This run series determines the biaxial strain in the (10-10) plane at which the minimum direct gap of GaAlN2 (P3m1) reaches 2.57 eV, within 0.01 eV. Each run is an LDA calculation in CP2K. The crystal structures were relaxed beforehand with PBE. The available settings are limited to -2.4, -1.6, -0.8 and 0 %.

A first calculation is made at -0.8 %. It returns 2.63 eV.

Since the value is too high, the setting has to change. Which way to change it is unknown after one run. The run at 0 % gives 2.57 eV. The result matches the target of 2.57 eV within the tolerance. No further runs are needed.